### Selecting from crystals that contain cobalt by density

Among 11 crystals that contain cobalt, we look for a density of 5.3 g/cm³, allowing 0.2 g/cm³. Candidates are calculated one after another with PET-OMat-S in UPET. The table below gives the known mean atomic mass of every candidate.

| candidate | mean atomic mass (u) |
|---|---|
| LaCo2B2 (I4/mmm) | 55.68 |
| FeCo4 (Immm) | 58.32 |
| Al3CoNiRh (Immm) | 50.25 |
| CoNi (P4/nmm) | 58.81 |
| Al3CoNi (Imm2) | 39.71 |
| Ti2CoNiO6 (R3) | 30.94 |
| CoSi (Pnma) | 43.51 |
| Co3IrSi4 (Pm) | 60.17 |
| CoAs (Pnma) | 66.93 |
| GaCoCu2 (Heusler) | 63.94 |
| Co2NiAg (Pmm2) | 71.11 |

Since earlier results for crystals that contain cobalt mostly pair a higher mean atomic mass with a higher density, we choose candidates accordingly.

Starting with GaCoCu2, we obtain a density of 8.8 g/cm³.

The value is above the target. The next candidate should have a lower mean atomic mass. CoSi has 43.51 u, and it gives 6.2 g/cm³.

A linear estimate from the last two points suggests a mean atomic mass near 36.44 u. Of those left, Al3CoNi, at 39.71 u, comes closest and yields 4.9 g/cm³.

No crystal matching the target of 5.3 g/cm³ was found. Following the search rule, the results point to a mean atomic mass between 39.71 u and 43.51 u, yet no untried candidate lies in that interval. The closest result was for Al3CoNi, at 4.9 g/cm³.